Target band gap of HgCl2 (Pnma): search over the biaxial strain in the (100) plane

The aim is to find the biaxial strain in the (100) plane at which the band gap of HgCl2 (Pnma) reaches 5.48 eV within 0.02 eV. Each run uses RS-DDH in VASP 6.6.1. The structures were not relaxed with the method used here but with HSE06+D3. Only the settings 0, +1.5, +3 and +4.5 % are available for calculation.

At +3 %, the first run yields 5.59 eV. This value is too high. One run does not show which way to move, so a second run is made at 0 %. It gives 5.37 eV. From a straight line through the last two results, the target lies at about +1.5 %. The next run is at +1.5 % and gives 5.48 eV. The deviation from 5.48 eV is within the tolerance. In total, the search took three runs.